### Biaxial strain in the (0001) plane as a handle on the effective hole mass of WMoS4 (R3m)

In this exercise, the biaxial strain in the (0001) plane is varied until the effective hole mass of WMoS4 (R3m) lies within 0.004 mₑ of 0.656 mₑ. The effective hole mass is calculated with PBE+D3(BJ) in VASP 6.6.1. For this exercise, the available settings are limited to 0, +0.75, +1.5 and +2.25 %.

The search begins at +2.25 %, which gives 0.573 mₑ. Since the starting setting was an extreme one and its result came out too low, the search can only move in one direction. Trying +1.5 % gives 0.597 mₑ.

The last two runs, joined by a straight line, point to about -0.34 %. At 0 %, the nearest setting available, the result is 0.658 mₑ. This result lies within the tolerance, and the search ends here.